### Solving for pressure at a prescribed change in volume per atom of Ga2BiAs (P-4m2)

We seek the pressure that brings the change in volume per atom of Ga2BiAs (P-4m2) to -2.57 %, within 0.10 %, using r2SCAN calculations in VASP. The admissible settings are 0.5, 1, 1.5 and 2 GPa, and no others.

First run, at 1 GPa: -1.73 %. Since the value is too high and one run cannot show the direction, the next run is at 2 GPa. It gives -3.31 %. By a straight line through the last two points, the target lies at about 1.53 GPa. Next run at 1.5 GPa, the nearest possible setting, gives -2.52 %. That meets the target of -2.57 % within the tolerance, so no further run is needed.